**Search over biaxial strain in the (001) plane for a chosen mean nearest-neighbour distance of WP2 (Cmc2_1)**

The question is which biaxial strain in the (001) plane brings the mean nearest-neighbour distance of WP2 (Cmc2_1) to 2.249 Å, within 0.001 Å. Each run uses PBEsol in the unnamed plane-wave code. Only the settings -2, -1, 0, +1 and +2 % are available for runs.

Run one: 0 %, with 2.265 Å. The value so far is too high. Since stretching a crystal usually moves its atoms apart, the next run uses -1 %, which gives 2.257 Å. The last two runs, joined by a straight line, point to about -2.0 %. -2 % is the closest available and gives 2.249 Å. The result lies within tolerance, and the search is complete after three runs.